The minimum direct gap of LaYAl2O6 (I-42m) depends on the strain along [100] under uniaxial stress. Which strain along [100] under uniaxial stress gives 3.63 eV, within 0.01 eV? PBE calculations in VASP are used to find out. Runs are available only at -1.6, -0.8, 0, +0.8 and +1.6 %.

First run: 0 %, giving 3.68 eV.

The result is too high. One point does not give a direction. So the next run is at -0.8 %, giving 3.63 eV. Result: -0.8 %, with 3.63 eV. This meets the target.